**Selection among crystals that contain aluminium by band gap**

The aim is to identify which of 13 crystals that contain aluminium has a band gap of 1.132 eV, within 0.060 eV. The band gap is calculated for one candidate at a time, using PBE+D4 in VASP.

Earlier calculations provide the formation energy for every candidate, as summarised in the following table.

```
candidate     structure  formation energy (eV/atom)
AlSb        zinc blende                      -0.077
AlSb           wurtzite                      -0.070
AlBiS3             P3m1                      -0.733
AlGaIn2O6         P-6m2                      -2.101
LiAl              Fd-3m                      -0.153
Li2ZnAl            Pmma                      -0.201
AlGaIn2S6         P-6m2                      -0.730
Al2SeS             P3m1                      -0.781
AlSb          NiAs type                       0.029
Al5AuS8           F-43m                      -1.051
AlGaIn2Se6        P-6m2                      -0.458
Li2ZnAl           F-43m                      -0.205
Al5CuS8           F-43m                      -1.139
```

Previous calculations on crystals that contain aluminium show a tendency for the band gap to be smaller when the formation energy is higher. This tendency informs the choice of the next candidate.

The first candidate is AlGaIn2S6, whose band gap comes out as 0.383 eV.

This is too low, so a crystal with a lower formation energy is chosen next: Al5CuS8, with a formation energy of -1.139 eV/atom. It gives 1.512 eV.

A straight line through the last two results places the target at a formation energy of about -1.001 eV/atom. Of the remaining candidates, Al5AuS8 comes closest, at -1.051 eV/atom, and gives 1.163 eV.

This crystal meets the criterion, and no further candidates need to be examined.